Which of 12 crystals that contain silicon has a density of 2.84 g/cm³, within 0.30 g/cm³? The density is calculated with PBEsol in VASP, one candidate at a time. The mean atomic mass of each candidate, known beforehand, is listed here.

```
candidate           mean atomic mass (u)
ScSi2 (Cmcm)                       33.71
Y2Si2O7 (P2_1/m)                   31.45
Pt4Si3Ge (Pm)                     117.15
ZrTi2NbSi8 (Pmm2)                  42.05
Si3C (Cmcm)                        24.07
Ti2SiGe3 (C222_1)                  56.95
TaW3Si8 (Immm)                     79.76
CrMo2SiN4 (P-3m1)                  41.00
Hf2TiNiSi8 (Pm)                    57.35
CdSi2PbO7 (C2)                     44.34
Hf2CoNi3Si4 (C222)                 70.43
NiSi (P4/mmm)                      43.39
```

Earlier results show a trend for crystals that contain silicon. Those whose mean atomic mass is higher mostly have a higher density, and this guides the selection. The first candidate is NiSi, with a density of 6.55 g/cm³. Too high. Next is Si3C, whose mean atomic mass is lower at 24.07 u. Result: 2.72 g/cm³. The search therefore ends: this is the crystal sought.